## Search over strain along [001] under uniaxial stress for a target volume per atom in ZnCdO2 (P4/mmm)

Which strain along [001] under uniaxial stress gives ZnCdO2 (P4/mmm) a volume per atom of 11.663 Å³, within 0.007 Å³? Runs with r2SCAN in the unnamed code are used to find it. Runs are available only at 0, +1.2, +2.4 and +3.6 %.

At +1.2 %, the first run gives 11.611 Å³.

The last result was too low. The next setting was chosen on the side indicated by a known effect. That effect is that stretching a crystal usually gives it more volume. With +2.4 %, the value is 11.660 Å³.

The search finished after two runs. The last result is within the tolerance.